The question is at which biaxial strain in the plane normal to [001] the pressure of TaN (rock salt) equals -5.5 GPa, to within 0.6 GPa. It is answered by PBE calculations carried out in the unnamed plane-wave code. Runs are available only at the following settings: -1.08, -0.66, +0.36 and +1.2 %.

At -0.66 %, the calculated value is 3.7 GPa. The current result is too high. It is known that stretching a crystal lowers the pressure in it. Accordingly, +1.2 % is chosen next. Result: -5.9 GPa.

The tolerance is met. No further runs are made. The exact target value of -5.5 GPa lies at about +1.122 %, according to interpolation between runs.